This search concerned the biaxial strain in the (001) plane needed for Ga2Au (antifluorite) to reach a volume per atom of 19.250 Å³, within 0.020 Å³. The volume per atom was calculated with r2SCAN, using the unnamed code. The calculations were restricted to the settings -1.5, 0, +1.5 and +3 %, and no other values were accessible.

The search began at 0 %, which gave 18.933 Å³. Because stretching a crystal usually gives it more volume, and the value obtained so far was too low, the appropriate next setting was +1.5 %. It gave 19.122 Å³. A linear estimate from the last two runs put the target at about +2.5 %, so the next run was made at the nearest available setting, +3 %. It gave 19.250 Å³. Since this fell within the tolerance, the search stopped after three runs.